### Target bulk modulus in crystals of three elements

We search 11 crystals of three elements for a bulk modulus of 202.0 GPa, within 9.0 GPa. One candidate is calculated at a time, with LDA in the unnamed code. Earlier calculations give the volume per atom of every candidate. The values are listed below.

```
candidate         volume per atom (Å³)
Zn2AsBr (R3m)                     23.5
Si3GeC2 (I-4m2)                   13.3
AlInO3 (R3c)                       9.9
Mg4Ag3Au (Im-3m)                  16.8
CoNiPt4 (P4/nmm)                  13.3
Sc3TiN4 (Pm-3m)                   10.3
FeNiPt2 (P4/mmm)                  12.8
Li2BrCl (R-3m)                    17.0
BaSeS (Cc)                        29.1
NbSiC2 (P6_3mc)                   11.9
Ba4I5Cl3 (Pm)                     34.7
```

The choice follows a trend seen in earlier results for crystals of three elements. When the volume per atom is larger, the bulk modulus is mostly lower. The first candidate is Ba4I5Cl3. Its bulk modulus comes out as 30.6 GPa. The result is below the target. Next is Zn2AsBr, whose volume per atom is smaller, at 23.5 Å³. It gives 41.6 GPa. Too low. We pick a candidate with a smaller volume per atom, Sc3TiN4 (10.3 Å³). The result is 250.4 GPa. Above the target, so we move to a larger volume per atom. Si3GeC2 has 13.3 Å³ and gives 150.2 GPa. Linear estimate: a volume per atom of about 11.7 Å³. Nearest remaining candidate: NbSiC2 (11.9 Å³). Result: 207.8 GPa. The search is complete. This is the crystal it was looking for.